Calculations with PBEsol in the unnamed code are used to find the strain along [0001] under uniaxial stress at which Cr2Te3 (R-3) has a density of 7.01 g/cm³, to within 0.01 g/cm³. The choice is limited to 0, +1.2, +2.4 and +3.6 %, because runs were possible only at these settings.

Starting at 0 % gives a value of 7.04 g/cm³.
Up to this point the value was too high. It is known that stretching a crystal usually lowers its density, so the search moved to +1.2 % and obtained 7.01 g/cm³.
This is within the tolerance, so the search ended after two runs.